Question: at which thickness of a film with (110) faces does the ionisation energy of AlSb (zinc blende) reach 4.865 eV, within 0.003 eV? We answer it with calculations using PBEsol in GPAW. The available settings are 4.4, 8.7, 13.1 and 17.4 Å. There are no runs at any other setting.

At 8.7 Å, the result is 4.905 eV.
17.4 Å next, since the result is too high and a single run shows no direction. It gives 4.863 eV.
That is close enough to 4.865 eV, within the tolerance, so the search ends after two runs.